The task here is to pick out, from 13 crystals that contain chlorine, one with a volume per atom of 32.1 Å³ to within 0.7 Å³. The volume per atom is calculated one crystal after another, using PBEsol in VASP.

The mean atomic mass is already known for each candidate:

```
candidate,mean atomic mass (u)
RbClO4 (P4_2/nmc),30.8
Rb2WI3Cl3 (R3m),93.5
Li2ClF (P4/mmm),17.1
Ca6As3Br2Cl (P31m),55.0
Cs2RbCl3 (P-3m1),76.3
Cs3Bi2Cl9 (P321),81.1
CsCu2Cl3 (Cmcm),61.1
Cs2TlAgCl6 (P4/mmm),79.1
Ag3SCl (R3),78.2
CsICl2 (R-3m),82.7
K2ScAuCl6 (Fm-3m),53.3
K4Na4AsPCl2 (Pm),35.4
Cu3AgCl4 (P-43m),55.0
```

For crystals that contain chlorine, previous results show the volume per atom is mostly larger where the mean atomic mass is higher. We use this to pick the next candidate.

1. I started with Cs3Bi2Cl9, which gives a volume per atom of 33.6 Å³.
2. That's too high, so next is a crystal with a lower mean atomic mass: Cs2RbCl3, at 76.3 u. It gives 32.4 Å³.

That is the one. Finished after two runs.